The question was at which share of Cl replaced by I the density of BiSCl (Pnma) reached 6.761 g/cm³, within 0.040 g/cm³. We answered it with PBE+D3(BJ) calculations in CP2K 2026.2. Runs were possible only at 0, 25, 50, 75 and 100 %.

First we tried 25 %. That gave 6.193 g/cm³. The result fell short. We needed a second point, so we ran at 50 %. The value was 6.416 g/cm³.

A straight line through the last two runs reached the target at about 89 %. The nearest available setting was 100 %. It gave 6.750 g/cm³. That met the tolerance. The search was over after three runs.